## Finding the pressure at which Ge5C7 (Cm) reached the lattice parameter a we wanted

We used the unnamed code with r2SCAN to work out which pressure gave Ge5C7 (Cm) a lattice parameter a of 13.2416 Å, allowing 0.0100 Å either way. Only the settings 0, 2, 4 and 6 GPa are admissible for the calculations.

Our first try was at 0 GPa, which came out at 13.4652 Å. Since pressure usually shortens the lattice parameters, and our value was too high, we went to 2 GPa next. It came out at 13.3154 Å. We were moving the right way without getting there yet, so we pushed on to 6 GPa and got 13.1729 Å. Joining the last two results with a straight line pointed to about 4.1 GPa for the target. The run at 4 GPa, the nearest available setting, gave 13.2348 Å. So we had hit the target within the tolerance and stopped.